Using PBE+D3 in CP2K, we determine at which biaxial strain in the (0001) plane the strain normal to the plane of RbC8 (P6/mmm) comes to 1.95 %, within 0.20 %. Keep in mind that runs exist only for -2, -1, +1 and +2 %, so the answer must be one of these settings.

Run one is made at -1 %. It gives 0.76 %. Because a crystal that is stretched in a plane usually gets thinner across it, a result that is too low tells us which side to search on. The next run uses -2 % and gives 1.88 %. This is within the tolerance, so the search ends here.